The aim is a transverse strain of −0.145 % for GaInS2 (P-6m2), with a tolerance of 0.030 %. The required strain along [0001] under uniaxial stress is located by a series of PBE+D3(BJ) calculations in VASP 6.6.1. The settings considered here are restricted to -3, -1.5, +1.5 and +3 %.

At −3 %, a value of 0.390 % is obtained.

It is known that a crystal that is stretched in one direction usually shrinks across it. With the current value too high, the calculation was therefore repeated at +1.5 %, which yielded −0.129 %.

The target is thus reached within the tolerance, and the search was completed after two runs.